The task was to find the share of Al replaced by In at which the Poisson's ratio of AlP (zinc blende) reached 0.2836, within 0.0010. This was determined with r2SCAN calculations in VASP 6.6.1. No runs could be made outside the settings 0, 25, 50, 75 and 100 %.

A first calculation at 0 % returned 0.2598. The initial setting was at one end of the range, and the result was too low. All remaining candidates lay on one side of it. The next run used 50 % and gave 0.2747. By linear estimate from the two latest runs, the target lay near 80 %. The next run used 75 % and gave 0.2798. A linear estimate from the last two results put the target at about 94 %. The run was made at 100 %, the closest setting, and gave 0.2829. The target of 0.2836 was met at 100 %, with 0.2829, after four runs.